The share of Si replaced by Ge at which W2MoSi6 (C222) reaches a chosen volume per atom

Using PBEsol in GPAW, I searched for the share of Si replaced by Ge at which the volume per atom of W2MoSi6 (C222) equals 14.06 Å³, within a tolerance of 0.08 Å³. Only the settings 0, 33.3, 50, 83.3 and 100 % can be run, and no values in between.

At 100 %, the first calculation gave 14.91 Å³.

With the extreme setting of the first run giving too high a result, every remaining candidate lay on a single side of it. Of these, 50 % was tried next, and the calculation returned 14.11 Å³. With this result the target is met within the tolerance, after two runs.